To find the biaxial strain in the (001) plane at which the Fermi velocity of InAu2Pd (P4/mmm) comes to 7.395 ×10⁵ m/s (within 0.010 ×10⁵ m/s), I ran LDA calculations in SIESTA. The available runs are at -3, -2, -1 and 0 %, and computing at any other setting was not possible.

At 0 %, the first calculation comes out at 7.352 ×10⁵ m/s. With the first run at the end of the range already too low, the search could only move one way. Running -1 % gave 7.369 ×10⁵ m/s.

That moved the right way but not far enough, so the next run is at -2 %, further on. It gives 7.442 ×10⁵ m/s. No setting hits the target. The target of 7.395 ×10⁵ m/s lies between the results for -2 % and -1 %, two neighbouring settings, but neither is within tolerance. The closest is -1 % at 7.369 ×10⁵ m/s, and a straight line between the two results reaches the target at about -1.4 %.